We want to find the pressure at which SiGe (C2/c) has a lattice parameter a of 7.8393 Å, to within 0.0030 Å, using r2SCAN calculations in VASP 6.6.1. Calculations are available only at the following settings: 0, 0.5, 1, 1.5 and 2 GPa.

We begin at 0 GPa and obtain 7.8454 Å. With the result too high, we can rely on a simple physical fact: pressure usually shortens the lattice parameters. The setting that this suggests next is 1 GPa, and it gives 7.8152 Å. The runs at 0 GPa and 1 GPa fall on either side of the target. A run at 0.5 GPa, between the two, gives 7.8301 Å. Between 0 GPa and 0.5 GPa the result passes through 7.8393 Å, but no available setting lies close enough to it. The best we can offer is 0 GPa, which gives 7.8454 Å. If the results change linearly between the two settings, the target would be met at about 0.20 GPa.